Progress on finding a wanted effective hole mass among crystals of space group R3m

Which of 15 crystals of space group R3m has an effective hole mass of 0.63 mₑ, within 0.06 mₑ? We calculate the effective hole mass one candidate at a time with PBE+D3 in SIESTA. For each candidate, the band gap is already known from earlier calculations:

| candidate | band gap (eV) |
|---|---|
| Mg5Te4Se | 2.12 |
| NaAgBrCl | 2.47 |
| SnPbP2 | 0.49 |
| Ga2In3AsP4 | 0.41 |
| MgZnSe2 | 1.80 |
| SiC | 1.85 |
| Al2AsP | 1.41 |
| Al3InAs2P2 | 1.46 |
| Al7InP8 | 1.01 |
| MgZn4Se5 | 1.54 |
| GaInS2 | 0.88 |
| LiNO3 | 2.21 |
| MgHgS2 | 0.93 |
| Al5As3P2 | 1.41 |
| BaCaBr2F2 | 5.01 |

The choice follows a trend from earlier results for crystals of space group R3m: where the band gap is larger, the effective hole mass is mostly larger. First we calculate SnPbP2 and obtain 0.41 mₑ. The last value lies below the target, so the next candidate needs a larger band gap. We choose MgHgS2 (0.93 eV), which gives 0.30 mₑ. MgHgS2 does not follow the rule of thumb: its result moves away from the target. Other factors besides band gap play a part, and we keep searching. We are below the target and move to a larger band gap: MgZn4Se5, at 1.54 eV, yields 0.30 mₑ. Too low. We therefore turn to LiNO3, whose band gap is larger at 2.21 eV, and obtain 1.94 mₑ. The linear estimate through the last two points is a band gap of 1.67 eV. The nearest candidate still open is MgZnSe2, with 1.80 eV. The result is 0.34 mₑ. By linear estimate from the last two results, the target lies near a band gap of 1.87 eV. The closest remaining candidate, SiC at 1.85 eV, gives 0.63 mₑ. This crystal meets the criterion, and the search closes.